At what strain along [010] under uniaxial stress is the mean nearest-neighbour distance of Li2CoGeO4 (P2/m) equal to 1.9979 Å, within 0.0005 Å? PET-OMat-S calculations in UPET 0.3.1 give the answer. Runs are possible only at the following settings: -1, 0, +1 and +2 %.

The search starts at 0 %, with a result of 1.9949 Å. +2 % comes next, because stretching a crystal usually moves its atoms apart and the value so far is too low. It gives 2.0001 Å.

A linear estimate from the last two runs puts the target near +1.2 %. The closest setting, +1 %, gives 1.9981 Å. That result is close enough to 1.9979 Å. The search stops after three runs.